Matching a required density within crystals of space group Amm2

Among 11 crystals of space group Amm2, the aim is a density of 5.202 g/cm³ (tolerance 0.300 g/cm³). Candidates are calculated one by one using PBEsol in VASP 6.6.1.

Known values of mean atomic mass for the candidates are as follows.

| candidate | mean atomic mass (u) |
|---|---|
| Cu4Hg2GeSnTe8 | 117 |
| Ga4SiSnO10 | 37 |
| Sc3Al2GaN6 | 29 |
| La2SiGe | 95 |
| In2W2BC | 103 |
| Ga4SbP3 | 62 |
| Si12GeSnC10 | 27 |
| In5Ag3Sn3Sb | 115 |
| TaW2N3 | 98 |
| TaNbVN3 | 61 |
| Nb2CN | 53 |

Guided by earlier results for crystals of space group Amm2, in which the density is mostly higher where the mean atomic mass is higher, the search proceeds accordingly.

First, TaW2N3 is calculated, yielding 15.911 g/cm³.

The value is too high. Next comes Si12GeSnC10, with a lower mean atomic mass of 27 u, giving 3.798 g/cm³.

From a straight line through the latest two points, the target corresponds to a mean atomic mass of about 35 u. We calculate Ga4SiSnO10 (37 u), the closest match, and obtain 5.518 g/cm³.

Linear estimation gives a mean atomic mass of about 35 u for the target. Among the candidates left, Sc3Al2GaN6 lies nearest at 29 u, and its result is 4.037 g/cm³.

The search ends without a match. The results so far and the guiding rule place the wanted crystal at a mean atomic mass between 29 u and 37 u, yet no untried candidate lies in that interval. The closest result, 5.518 g/cm³, belongs to Ga4SiSnO10.